**Matching a required minimum direct gap within a set of crystals of space group C2/m**

The question considered is which of 10 crystals of space group C2/m reaches a minimum direct gap of 0.97 eV, with a tolerance of 0.08 eV. The minimum direct gap is computed candidate by candidate, with PBE+D4 in VASP 6.6.1. Before the present calculations, each structure was relaxed with PBEsol.

Listed below is the mean atomic mass of each candidate, which is known beforehand.

```
candidate	mean atomic mass (u)
CsAg3S2	87
LiCu7O4	43
TlCu7O4	59
Cs2LiGaH4F2	38
NaCu7O4	44
InCu7O4	52
Al2O3	20
CsCu3S2	65
CsNa3S2	44
InCuF4	42
```

The search draws on a tendency seen in earlier results for crystals of space group C2/m, where those with a higher mean atomic mass mostly have a smaller minimum direct gap. The first candidate is TlCu7O4, with a minimum direct gap of 0.56 eV. Too low, so the search moves to a lower mean atomic mass. InCu7O4, with 52 u, gives 0.52 eV. Against the guiding tendency, the value for InCu7O4 is further from the target. The search continues, taking this into account, since the mean atomic mass is not decisive on its own. Since the result is below target, NaCu7O4 is chosen for its lower mean atomic mass of 44 u. It gives 0.91 eV. As the result falls within the tolerance, this crystal is the one the search was for.